## Which of the crystals that contain strontium has the wanted basal-plane lattice thermal conductivity at 300 K

The target is a basal-plane lattice thermal conductivity at 300 K of 4.37 W/(m K), within 0.40 W/(m K). The candidates are 16 crystals that contain strontium. They are calculated one after the other with PBEsol in VASP 6.6.1. We start from earlier calculations of the transverse speed of sound. The table gives it for every candidate.

```
candidate         transverse speed of sound (km/s)
Sr2AsBr (R-3m)                                2.09
Sr2CaTe3 (P-3m1)                              2.18
SrClF (P4/nmm)                                2.56
Sr2CaSe3 (P-3m1)                              2.63
SrSb2O6 (P-31m)                               2.97
Sr2PBr (R-3m)                                 2.30
NaSrP (P-62m)                                 3.11
SrZn2P2 (P-3m1)                               3.09
SrSnB2O6 (R-3)                                3.33
SrAs2O6 (P-31m)                               3.55
SrMg2Sb2 (P-3m1)                              2.52
SrMg2Bi2 (P-3m1)                              2.00
SrBi2O6 (P-31m)                               2.27
SrMg2AsP (P3m1)                               3.43
Sr2IN (R-3m)                                  2.36
SrZn2N2 (P-3m1)                               3.66
```

We rely on a trend seen in crystals that contain strontium. There, the basal-plane lattice thermal conductivity at 300 K is mostly higher when the transverse speed of sound is higher. The trend applies only to crystals that contain strontium.

The search begins with SrSb2O6. The result is 11.08 W/(m K). Too high. Next comes SrMg2Bi2, whose transverse speed of sound is lower at 2.00 km/s. Its result is 4.22 W/(m K). Its result meets the target of 4.37 W/(m K). This crystal is the answer.